We search 14 crystals of space group Pmmm for a shear modulus of 37.78 GPa within 3.00 GPa. The shear modulus of each candidate is calculated separately with PET-OMat-S in UPET. We list the mean nearest-neighbour distance of the candidates in the table below. The values are taken from earlier calculations.

```
candidate   mean nearest-neighbour distance (Å)
Ti2AlSb                                    2.83
YScAlN3                                    2.19
TaCoNiRu                                   2.64
Al8Ni6CuPt                                 2.51
Hf2TiNbSi4                                 2.63
YSc2AlN4                                   2.19
Al4CoNi2Ir                                 2.50
In2Pt10AsP                                 2.58
TaCoAgRu                                   2.68
TiAlCoMo                                   2.58
NiIrW2                                     2.66
CaLiAlAs2                                  2.68
FeCoNiPd                                   2.56
Mn2AlAu                                    2.67
```

For crystals of space group Pmmm, earlier results link the mean nearest-neighbour distance to the shear modulus. Those with a larger mean nearest-neighbour distance mostly have a lower shear modulus. The search makes use of this trend.

For Al8Ni6CuPt, the first candidate, the shear modulus is 62.80 GPa.

The value lies above the target. The next choice is TaCoNiRu, with a larger mean nearest-neighbour distance of 2.64 Å. It gives 113.97 GPa.

Contrary to the expected trend, TaCoNiRu lies further from the target. The mean nearest-neighbour distance alone does not decide the outcome. Since the value is too high, TaCoAgRu is taken next for its larger mean nearest-neighbour distance of 2.68 Å. The result is 103.78 GPa.

This result is too high, so the next candidate should have a larger mean nearest-neighbour distance. It is Ti2AlSb, with a mean nearest-neighbour distance of 2.83 Å, and gives 37.25 GPa.

This crystal meets the target within the tolerance. The search is complete.